Selecting from crystals that contain barium by their Young's moduli

Among 16 crystals that contain barium, the task is to identify a crystal whose Young's modulus equals 199.7 GPa within 6.0 GPa. Each candidate in turn is calculated with MACE-MPA-0 in MACE.

For each candidate, the formation energy is already known from earlier calculations. These values are listed below.

| candidate | formation energy (eV/atom) |
|---|---|
| Ba2TaBiO6 (C2/m) | -2.70 |
| BaCuRuAs2 (I-4m2) | -0.50 |
| BaNi2AsP (I4mm) | -0.73 |
| Ba2Sn3O8 (C2/m) | -2.23 |
| BaSrCa2Sb2O (Imm2) | -1.62 |
| BaNiCuP2 (I-4m2) | -0.65 |
| Ba3GeO (Pm-3m) | -1.30 |
| BaSrTi2O6 (Fm-3m) | -3.25 |
| BaTaO3 (cubic perovskite) | -3.00 |
| Ba2LiBrO6 (Fm-3m) | -1.54 |
| BaCaSn2O6 (P4/mmm) | -2.28 |
| Ba3ZrSn2O9 (Cmmm) | -2.68 |
| Ba3HfTi2O9 (Cm) | -3.32 |
| Ba2TaSnO6 (R-3m) | -2.71 |
| BaSr3Cu4O8 (Cm) | -1.82 |
| Ba2YNbO6 (P4/mmm) | -3.08 |

Among crystals that contain barium, earlier results show that those with a higher formation energy mostly have a lower Young's modulus. This trend guided the choice of candidates. For BaNi2AsP, the first candidate, the Young's modulus is 82.8 GPa. Since the result lies below the target, the next candidate should have a lower formation energy. This is Ba3ZrSn2O9, with -2.68 eV/atom, and its calculation gives 205.6 GPa. With 205.6 GPa, Ba3ZrSn2O9 meets the target of 199.7 GPa, and the search ends after two runs.